### Selection of crystals of space group Pm by minimum direct gap

The question was which of 13 crystals of space group Pm had a minimum direct gap of 0.66 eV, within 0.10 eV. It was answered by HSE06@PBE calculations in GPAW, one candidate after another. The structures used here had first been relaxed with PBE+D3(BJ).

Known values of mean atomic mass for the candidates are listed below.

```
candidate    mean atomic mass (u)
W4Se3S5                        94
Bi4Se5S                       126
Al4Te2SeS                      59
ZrPtSe2S2                      85
CdGeI4                        115
Mo2TeSeS2                      77
Al3B5N8                        15
W2Mo2SeS7                      72
Al8Te3Se3S2                    56
ZrHfP2Cl2                      67
ZrPtP2Br2                      85
ZnSnF6                         37
Mo4SeS7                        57
```

For crystals of space group Pm, earlier results indicated that the minimum direct gap is mostly smaller where the mean atomic mass is higher. This was used to pick candidates.

W4Se3S5 was taken as the first candidate. Its minimum direct gap was 1.61 eV. This was too high, so a crystal with a higher mean atomic mass came next: Bi4Se5S, with a mean atomic mass of 126 u. It gave 0.68 eV. With this, the crystal matching 0.66 eV had been found, after two runs.